Search among crystals that contain titanium for a set longitudinal speed of sound

We search 13 crystals that contain titanium for a longitudinal speed of sound of 5.5 km/s, allowing 0.2 km/s. The longitudinal speed of sound of each candidate is computed separately with PBE in VASP 6.6.1. The known mean atomic mass of all candidates is listed in the following table.

| candidate | structure | mean atomic mass (u) |
|---|---|---|
| Ti2GaCuO6 | R3 | 32.5 |
| Ti2Si3C5 | R3m | 24.0 |
| TiN | rock salt | 30.9 |
| Ti2N2O | I4/mmm | 27.9 |
| Ba2SrTi3O9 | P3m1 | 43.3 |
| TiCo | CsCl type | 53.4 |
| Ti2PtMo | Heusler | 96.7 |
| TiNbN2 | P-6m2 | 42.2 |
| Ba2ZrTiO6 | Fm-3m | 51.0 |
| BaSr2Ti3O9 | P-3m1 | 40.0 |
| TiMoP2 | Imm2 | 51.4 |
| Ti2NbB6 | R-3m | 28.2 |
| NaLaTi2O6 | P4/mmm | 35.4 |

Among crystals that contain titanium, a higher mean atomic mass has mostly gone with a lower longitudinal speed of sound in earlier results, and the search uses this as a guide.

1. The first result, for BaSr2Ti3O9, is 7.6 km/s.
2. Since the value is above the target, we turn to TiCo, with a higher mean atomic mass of 53.4 u. It returns 6.1 km/s.
3. To bring the value down, the next candidate has a higher mean atomic mass. This is Ti2PtMo at 96.7 u, giving 5.5 km/s.

With 5.5 km/s, Ti2PtMo reaches the target of 5.5 km/s after three runs.